# Which value of the shear strain between [110] and [001] brings TiMnCo2 (Heusler) to the wanted mean nearest-neighbour distance

To see where the mean nearest-neighbour distance of TiMnCo2 (Heusler) comes to 2.503 Å within 0.002 Å, I varied the shear strain between [110] and [001] and calculated each case with PET-OMat-S in UPET. Of all the settings, only 0, +1.2, +2.4 and +3.6 % are open to me for runs.

I started at 0 % and got 2.532 Å.

The value from my first run was too high, and that run had used the last setting available in that direction. That left one side only, so I tried +2.4 % and got 2.503 Å. This meets the target of 2.503 Å within the tolerance, and I ended the search after two runs.